TaNbAsP (Imm2) with the pressure varied to match a required lattice parameter c

The exercise asked at which pressure the lattice parameter c of TaNbAsP (Imm2) reached 11.3553 Å, within 0.0100 Å. Calculations with LDA in VASP 6.6.1 were used to answer it. Runs could be carried out only at 0, 2.5, 5, 7.5 and 10 GPa, so the search was restricted to these settings.

The first run, at 0 GPa, gave 11.4235 Å. The result so far was too high. Since pressure usually shortens the lattice parameters, the next run used 2.5 GPa, which gave 11.3594 Å. This fell within the tolerance, so the search was complete after two runs.